NaLiMg2F6 (Amm2): pressure required for a target lattice parameter a

At what pressure does the lattice parameter a of NaLiMg2F6 (Amm2) come to 7.131 Å, within 0.020 Å? This is settled by calculations with PBEsol in VASP. Runs could be performed at 0, 2.5, 5 and 10 GPa and at no other settings.

The first run, at 0 GPa, gives 7.289 Å. The result is too high, and because pressure usually shortens the lattice parameters, the search moves to 5 GPa, where the value is 7.173 Å. Since the last step fell short in the right direction, the next run goes on to 10 GPa and gives 7.087 Å. Between the neighbouring settings 5 GPa and 10 GPa the value passes through the target of 7.131 Å, but neither result is within the tolerance. Of the two, 5 GPa comes closest, with 7.173 Å. Interpolating linearly, the target would be reached near 7.4 GPa.